I looked for the biaxial strain in the (001) plane at which the volume per atom of Rb3Na2Br5 (I4/mmm) hits 37.8 Å³ (tolerance 0.1 Å³), using PBE in the unnamed plane-wave code. Runs are only available at 0, +1.5, +3 and +4.5 %.

First run at +4.5 %, result 40.6 Å³. So far the result is too high. Because stretching a crystal usually gives it more volume, the setting moves to +3 %, which gives 39.6 Å³. A linear estimate from the last two runs points to about +0.3 %, so I ran the nearest setting, 0 %: 37.7 Å³. That is close enough, so the search stops after three runs.